## Search among crystals of space group Ama2 for a set band gap on the k-point mesh

Among 9 crystals of space group Ama2, one with a band gap on the k-point mesh of 1.40 eV (tolerance 0.04 eV) is sought. The band gap on the k-point mesh is calculated candidate by candidate using PBE+U in VASP. A gap below 0.1 eV counts as zero. Each candidate's mean atomic mass is available beforehand and is given in the table.

```
candidate    mean atomic mass (u)
Co2Ag2Si2O7                 38.60
RbV4O9                      30.94
Gd2Mn3Ru                    96.73
EuCdGeSe4                   93.27
Co2Ag2Ge2O7                 45.45
Cr2SnO4                     40.96
Mn2Ag2Ge2O7                 44.84
KMnAgO2                     46.78
VAuO2                       69.98
```

For crystals of space group Ama2, previous results suggest that the band gap on the k-point mesh is mostly smaller when the mean atomic mass is higher, and the candidates are chosen with this in mind.

1. The first candidate is Gd2Mn3Ru, with a band gap on the k-point mesh of 0.00 eV.
2. The result falls short of the target, so a crystal with a lower mean atomic mass is needed. RbV4O9, with 30.94 u, gives 1.39 eV.

The search is complete after two runs, as this is the crystal sought.